## Crystals that contain yttrium screened for a given formation energy

A formation energy of -1.47 eV/atom, within 0.10 eV/atom, is looked for among 11 crystals that contain yttrium. Candidates are calculated singly with PBE in the unnamed code. The mean nearest-neighbour distance of each candidate, known from earlier calculations, is listed in the table below.

| candidate | mean nearest-neighbour distance (Å) |
|---|---|
| LuYAl2O6 (P-3m1) | 1.944 |
| LiYTeSe (P3m1) | 2.902 |
| KYAg8 (C2/m) | 2.879 |
| Y2Sc3AlN6 (C2) | 2.178 |
| Y2GeSnO7 (Cm) | 1.923 |
| YAuS3 (C2/c) | 2.461 |
| Y2TaNbO8 (P1) | 2.031 |
| YMgBiSb (P4/nmm) | 3.107 |
| Sr2YInTe5 (Cmc2_1) | 3.012 |
| YSc4AlN6 (C2) | 2.209 |
| YAlIn2N4 (Pmm2) | 2.239 |

Among crystals that contain yttrium, a larger mean nearest-neighbour distance has mostly been found together with a higher formation energy in earlier results. The choice of the next candidate was guided by this. The search is started with Sr2YInTe5. Its formation energy is found to be -1.25 eV/atom. Too high a value is found, so the search moves to a smaller mean nearest-neighbour distance. For LiYTeSe, with 2.902 Å, -1.49 eV/atom is obtained. The target of -1.47 eV/atom is met within the tolerance, so this crystal is the one that was looked for.